This search looks for the biaxial strain in the (0001) plane at which the minimum direct gap of Ga3InS4 (P3m1) equals 1.7 eV, with a tolerance of 0.1 eV. The calculations are done with HSE06@PBE in GPAW 26.7.0. The structures used here are those obtained by relaxation with r2SCAN+D3(BJ). No setting other than -1, 0, +1 and +2 % is available for a run.

Run one is made at 0 % and gives 2.2 eV.

Since the value is too high and one run cannot indicate the direction, +2 % is tried next and gives 1.7 eV.

With the target at 1.7 eV, the result falls within the tolerance. The search therefore stops.